Looking for the right minimum direct gap among crystals that contain magnesium

Out of 11 crystals that contain magnesium, which one comes to a minimum direct gap of 1.508 eV, within 0.100 eV? We check the candidates one after another with revPBE in SIESTA 5.4.2.

The mean atomic mass of every candidate is already known:

```
candidate          mean atomic mass (u)
Mg2ZnCdSe4 (Pm)                      68
MgB2C2 (P-3m1)                       14
Mg2Hg2TeSe3 (Cm)                    102
NaMgAs (P4/nmm)                      41
MgRh2O4 (spinel)                     42
Mg2ZnO3 (Immm)                       27
MgF2 (P4_2/mnm)                      21
Mg3Cd2Te3Se2 (Cm)                    84
Mg2Cd2TeSe3 (Cm)                     80
MgSiN2 (I-42d)                       20
Mg2Zn2TeSe3 (Cm)                     68
```

Previous results give us a rule of thumb for crystals that contain magnesium. When their mean atomic mass is higher, their minimum direct gap is mostly smaller, and this guides the choice. Our first calculation, for MgSiN2, gives 3.729 eV. The value lies above the target. A crystal with a higher mean atomic mass should help, so Mg2Zn2TeSe3 (68 u) is next, giving 1.463 eV. That matches the target of 1.508 eV, so this crystal is the one the search was after.